**A screen of crystals of space group P4mm for a chosen effective electron mass**

The task is to find, among 10 crystals of space group P4mm, a crystal with an effective electron mass of 0.279 mₑ within 0.010 mₑ. We calculate one candidate after another with LDA, using GPAW.

The table below lists the band gap for each candidate, taken from earlier calculations.

<table>
<tr><th>candidate</th><th>band gap (eV)</th></tr>
<tr><td>PbZrO3</td><td>2.1</td></tr>
<tr><td>BaSrHfSnO6</td><td>2.8</td></tr>
<tr><td>BaCaHf2O6</td><td>3.4</td></tr>
<tr><td>CsKHI</td><td>2.7</td></tr>
<tr><td>SnPbO3</td><td>1.5</td></tr>
<tr><td>ZrSnPb2O6</td><td>2.3</td></tr>
<tr><td>AlSbO3</td><td>1.0</td></tr>
<tr><td>Sr2TiSnO6</td><td>3.1</td></tr>
<tr><td>ZrHfPb2O6</td><td>2.1</td></tr>
<tr><td>MgHfO3</td><td>2.0</td></tr>
</table>

To choose the next candidate, I rely on earlier results for crystals of space group P4mm: those with a larger band gap mostly have a larger effective electron mass. For the first candidate, BaSrHfSnO6, we obtain 0.328 mₑ. To bring the result down, we look for a crystal with a smaller band gap. CsKHI, at 2.7 eV, gives 0.655 mₑ. For CsKHI, the result departs from the target, which the rule of thumb does not predict. Other factors besides the band gap play a role, so we continue. With the result above the target, we turn to a smaller band gap. The candidate ZrSnPb2O6 has a band gap of 2.3 eV and gives 0.332 mₑ. Because the result is too high, we move to a smaller band gap and choose PbZrO3 (2.1 eV). Its result is 0.319 mₑ. We fit a straight line to the last two results and obtain a band gap of about 1.5 eV for the target. The closest remaining candidate, SnPbO3 with 1.5 eV, gives 0.280 mₑ. That is close enough to 0.279 mₑ, and the search ends with this crystal.